# Share of In replaced by Ga as a control on the mean nearest-neighbour distance of In2CdO4 (spinel)

We ask at which share of In replaced by Ga the mean nearest-neighbour distance of In2CdO4 (spinel) reaches 2.11 Å, within 0.01 Å, and answer with MACE-MPA-0+D3(BJ) calculations in MACE 0.3.16. Runs are available at 0, 25, 50, 75 and 100 % and at no other setting.

The search begins at 75 %, which gives 2.06 Å. Too low so far. Lacking a direction from a single run, we calculate at 100 % and obtain 2.04 Å. The last step goes the wrong way, so we try 50 %, on the other side. It gives 2.07 Å. Still short of the target, we push on in the same direction to 25 %, which gives 2.11 Å. This falls inside the tolerance, and no further run is needed.